Objective: the share of C replaced by Si at which C (diamond) has a volume per atom of 5.916 Å³, to within 0.700 Å³. Method: MACE-MPA-0 as implemented in MACE 0.3.16. Calculations are available only at the following settings: 0, 37.5, 50, 87.5 and 100 %.

Starting at 100 %, the calculation returns 20.430 Å³. With the first result, obtained at the end of the range, exceeding the target, the remaining candidates all lie on one side. 50 % follows and yields 10.550 Å³. Taking the last two results as linear gives about 27 % for the target. The nearest available setting is 37.5 %, with 9.437 Å³. The change was in the right direction but insufficient. Continuing to 0 % gives 5.725 Å³. This meets the target of 5.916 Å³ within tolerance, and the search stops. The interpolated setting for exactly 5.916 Å³ is about 1.9 %.